# Strain along [001] under uniaxial stress as a means to set the minimum direct gap of AlF3 (ReO3 type)

For AlF3 (ReO3 type), the minimum direct gap is to reach 8.139 eV, within 0.020 eV. The strain along [001] under uniaxial stress needed for this is found with PBEsol calculations in Quantum ESPRESSO. The calculations cover only the settings -1.5, 0, +1.5 and +3 %.

The first run, at 0 %, gives 8.341 eV. This is too high. One run does not show which way to go. So a second run is made at -1.5 %. It gives 8.412 eV. A straight line through the last two runs reaches the target at about +4.3 %. The nearest setting available is +3 %. It gives 7.916 eV. A straight line through the last two points crosses the target at about +1.0 %. The run at +1.5 %, the nearest setting, gives 8.145 eV. This lies close enough to the target of 8.139 eV. The search stops after four runs.